We look for the pressure at which Ni3PdSi2 (P-3m1) has a mean nearest-neighbour distance of 2.358 Å, within 0.001 Å. All runs use PBEsol in SIESTA 5.4.2. Runs are possible only at 0, 1.5, 3, 4.5 and 6 GPa.

The first run, at 0 GPa, gives 2.369 Å. So far the result is too high, and pressure usually brings the atoms closer together. The search therefore moves to 3 GPa, giving 2.358 Å. The target, 2.358 Å, is met within tolerance. Search complete.